The target was a volume per atom of 12.573 Å³ for BaTiO3 (cubic perovskite), with a tolerance of 0.010 Å³, and the setting to find was the strain along [110] under uniaxial stress. All runs used r2SCAN in the unnamed code. The calculations could only be run at -3.6, -2.4, -1.2 and 0 %.

At 0 %, the first result was 12.743 Å³. Since stretching a crystal usually gives it more volume and the current value was too high, the next run went to −2.4 %. That run gave 12.579 Å³. The result was within the tolerance, which ended the search after two runs.